For ZrMn2Ru4Mo (R-3m), we look for the biaxial strain in the (0001) plane giving an in-plane stress of -3.3 GPa, accepting results within 0.6 GPa. The calculations use PBEsol in GPAW. The permitted settings are fixed at -1.5, -0.75, +0.75 and +1.5 %, and no other values can be requested.

The search begins with a run at -1.5 %. The result is -6.6 GPa. At this point the result is too low. It is known that more stretching needs more tensile stress, so the search moves to -0.75 %, obtaining -3.2 GPa. The result is close enough to -3.3 GPa, and the search stops here after two runs.